Which of these 10 crystals that contain lithium reaches a maximum zone-centre phonon frequency without LO shift of 277 cm⁻¹ (within 20 cm⁻¹)? We check one candidate after another with SevenNet-0 calculations in SevenNet. For each candidate, the bulk modulus is already known from earlier calculations:

```
candidate	structure	bulk modulus (GPa)
LiAgCl2	Pmn2_1	24.9
Li2ZnSnS4	I-4	36.0
LiLaGeP2	Pmmm	58.1
NaLiTa2O6	Pmm2	153.7
Li2Ga2TeSe3	C2	29.6
LiScF4	R-3m	58.8
LiErAg2	P4/mmm	52.5
Li2NbVO6	Amm2	61.2
Li4HgGeO4	C2/m	68.9
Na2Li2SeS	R3m	28.0
```

In earlier results for crystals that contain lithium, the crystals with a higher maximum zone-centre phonon frequency without LO shift were mostly the ones with a higher bulk modulus, so we use the bulk modulus to guide the search.

Starting with LiErAg2, we get 253 cm⁻¹. To bring the value up, we choose a crystal with a higher bulk modulus, namely LiLaGeP2 (58.1 GPa). The result is 288 cm⁻¹. This crystal meets the target of 277 cm⁻¹ within the tolerance, and the search ends.